Which of the films that contain antimony comes closest to the wanted ionisation energy

This page tracks a search through 9 films that contain antimony for an ionisation energy of 3.791 eV within 0.080 eV, with each candidate calculated separately in the unnamed plane-wave code at the PBEsol level.

From previous calculations we already know the band gap of each candidate. These values are listed here.

| candidate | crystal structure | film | band gap (eV) |
|---|---|---|---|
| Mg2SbN3(110) | Cmc2_1 | 5.1 Å | 0.8 |
| Sb4Te3Se3(010) | C2/m | 4.2 Å | 1.3 |
| Li9Bi2Sb(001) | Immm | 7.0 Å | 0.5 |
| CdSbS2Br(010) | C2/m | 7.8 Å | 1.8 |
| ScGe2SbTe5(010) | Cm | 5.9 Å | 1.0 |
| Al4SbP3(11-20) | R3m | 8.0 Å | 0.8 |
| SrBiSbO6(11-20) | P312 | 5.4 Å | 1.3 |
| Sr2MgSb2(100) | Cmc2_1 | 7.1 Å | 0.3 |
| Al2Ga3InSb6(010) | Cm | 19.7 Å | 0.5 |

To pick candidates, we rely on what earlier results for films that contain antimony show: those with a larger band gap mostly also have a higher ionisation energy. A first calculation for SrBiSbO6(11-20) gives an ionisation energy of 6.590 eV. Because the result is too high, we choose Sr2MgSb2(100) next, whose band gap of 0.3 eV is smaller. Its value is 3.775 eV. This is the crystal we were looking for, so the search ends here, after two runs.